The minimum direct gap of crystals of three elements: a screening for a specified value

Calculations with LDA in SIESTA 5.4.2 are used to find which of 12 crystals of three elements has a minimum direct gap of 4.41 eV to within 0.10 eV, treating one candidate at a time. The crystal structures had been relaxed with r2SCAN beforehand.

The mean atomic mass is already known for each candidate and is listed in the following table.

| candidate | structure | mean atomic mass (u) |
|---|---|---|
| GaTlSe2 | I4/mcm | 108 |
| Ga7BN8 | Pm | 38 |
| Zr3HfO8 | I4/mmm | 48 |
| Ge8Te5Se3 | Cm | 91 |
| SrHfO3 | P4/mbm | 63 |
| BaZrO3 | cubic perovskite | 55 |
| K3SbS4 | I-43m | 46 |
| Ag2SO4 | Fddd | 45 |
| Zn7HgTe8 | Pm | 105 |
| ZnCd2Se3 | I-4m2 | 88 |
| SrHfO3 | I4/mcm | 63 |
| Mg2PN3 | Cmc2_1 | 20 |

In earlier results for crystals of three elements, the mean atomic masses and minimum direct gaps mostly move in opposite directions: a higher mean atomic mass goes with a smaller minimum direct gap. The search draws on this.

The search starts with Ag2SO4, for which the calculation gives 1.42 eV. This is below the target, so a crystal with a lower mean atomic mass is taken next. The choice is Mg2PN3, whose mean atomic mass is 20 u, and it gives 4.41 eV. The crystal thus meets the target of 4.41 eV, and the search concludes.